Here we have 9 point defects in crystals that contain osmium. We want one whose substitution energy is 1.6 eV, give or take 0.1 eV. The runs use MACE-MPA-0 in MACE, one candidate at a time. The table shows the change in volume per atom for each candidate. These values come from earlier calculations.

<table>
<tr><th>candidate</th><th>crystal structure</th><th>defect</th><th>change in volume (%)</th></tr>
<tr><td>OsB2</td><td>Pmmn</td><td>Pt-doped, cell of 24 atoms</td><td>1.23</td></tr>
<tr><td>Ru3OsB8</td><td>Amm2</td><td>Mn-doped, cell of 36 atoms</td><td>-0.87</td></tr>
<tr><td>ThOs2B2</td><td>Fddd</td><td>La-doped, cell of 30 atoms</td><td>0.18</td></tr>
<tr><td>OsO2</td><td>P4_2/mnm</td><td>P-doped, cell of 24 atoms</td><td>4.92</td></tr>
<tr><td>ScOs2</td><td>P6_3/mmc</td><td>Ti-doped, cell of 36 atoms</td><td>-0.53</td></tr>
<tr><td>SrCaOsH6</td><td>F-43m</td><td>Co-doped, cell of 36 atoms</td><td>-1.60</td></tr>
<tr><td>HfOs2</td><td>P6_3/mmc</td><td>Ti-doped, cell of 36 atoms</td><td>-0.47</td></tr>
<tr><td>LaOs4As12</td><td>Im-3</td><td>Ag-doped, cell of 34 atoms</td><td>1.42</td></tr>
<tr><td>Os</td><td>hcp</td><td>Ru-doped, cell of 36 atoms</td><td>-0.02</td></tr>
</table>

Earlier results hold a useful hint for point defects in crystals that contain osmium. Those with a larger change in volume per atom tend to have a higher substitution energy. So the change in volume per atom guides the search. We start with Ti-doped HfOs2. The result is 0.5 eV. The result is too low. A crystal with a larger change in volume per atom should help. We choose Ag-doped LaOs4As12, at 1.42 %, and get 1.6 eV. The result is close enough to 1.6 eV, and the search stops here.